### Screening crystals of four elements by net spin moment per atom

Our aim is a crystal with a net spin moment per atom of 0.16 μB, within 0.04 μB, among 10 crystals of four elements. We calculate candidates one after the other with PBE in VASP.

Earlier calculations give the mean nearest-neighbour distance for each candidate, as the table lists.

\begin{tabular}{lr}
\hline
candidate & mean nearest-neighbour distance (Å) \\
\hline
MnGaCuPt (F-43m) & 2.64 \\
MgVAsP (P-6m2) & 2.52 \\
GdAl2GaO6 (R3) & 1.96 \\
KLaCrO4 (I4mm) & 2.10 \\
NbVMo2O10 (P4mm) & 1.76 \\
MnCoNiPd (Pmmm) & 2.61 \\
LiNiP3O9 (R3) & 1.59 \\
Mn2CoAuP2 (Pmn2\_1) & 2.34 \\
MnGe3Se3S (R3m) & 2.74 \\
BaCo2P2O8 (R-3) & 1.74 \\
\hline
\end{tabular}

The choice follows a trend from earlier results for crystals of four elements: where the mean nearest-neighbour distance is larger, the net spin moment per atom is mostly larger.

Our first calculation, for MnGe3Se3S, yields a net spin moment per atom of 0.62 μB. The result is too high, so we move to a crystal with a smaller mean nearest-neighbour distance: Mn2CoAuP2, with 2.34 Å. It gives 1.23 μB. Mn2CoAuP2 does not follow the rule of thumb: its result moves away from the target. Other factors besides mean nearest-neighbour distance play a part, and we keep searching. We are above the target and move to a smaller mean nearest-neighbour distance: LiNiP3O9, at 1.59 Å, yields 0.14 μB. This crystal is the one the search looks for, so it ends here.